A worked example: the density of W3MoO12 (P4mm) as a function of the biaxial strain in the (001) plane

Using PET-OMat-S in UPET 0.3.1, we will search for the biaxial strain in the (001) plane at which the density of W3MoO12 (P4mm) comes to 5.902 g/cm³, allowing a deviation of 0.020 g/cm³. Keep in mind that runs can only be done at the following settings: -2, -1, 0, +1 and +2 %.

Our first try is at 0 %, and it gives 6.085 g/cm³.

So far the value is too high. Since stretching a crystal usually lowers its density, the next setting should lie on the side this points to, so we try +1 %. It gives 6.008 g/cm³.

A straight line through the last two runs reaches the target at about +2.4 %. The nearest available setting is +2 %, which gives 5.909 g/cm³.

At +2 % the result of 5.909 g/cm³ meets the target, and the search ends after three runs.